Dependence of the volume per atom of HfTaGeO6 (Imm2) on the pressure

The question here is which pressure gives HfTaGeO6 (Imm2) a volume per atom of 9.82 Å³, within 0.03 Å³. It is answered by a series of r2SCAN calculations in VASP 6.6.1. Calculations are available only at the settings 0, 5, 10 and 15 GPa.

A first calculation at 0 GPa gives a value of 10.23 Å³.

It is established that pressure lowers the volume per atom. Since the value so far is too high, the search moved to 10 GPa, where the calculation gave 9.83 Å³. That result is within the tolerance, and the search is complete after two runs.